## Which biaxial strain in the (001) plane gives the wanted mean nearest-neighbour distance for Ba2ZrTe4 (I4/mmm)

I want the biaxial strain in the (001) plane at which the mean nearest-neighbour distance of Ba2ZrTe4 (I4/mmm) reaches 2.9575 Å, within 0.0007 Å. I calculate it with PBEsol in GPAW 26.7.0. I have no settings other than -2.4, -1.6, -0.8 and 0 % to work with.

At 0 % the result is 2.9659 Å.

Current result: too high. Because stretching a crystal usually moves its atoms apart, the next setting is −0.8 %. It gives 2.9613 Å.

The last two points, joined by a straight line, put the target near −1.46 %. Closest available: −1.6 %. It gives 2.9571 Å.

This is close enough to 2.9575 Å. The search ends after three runs.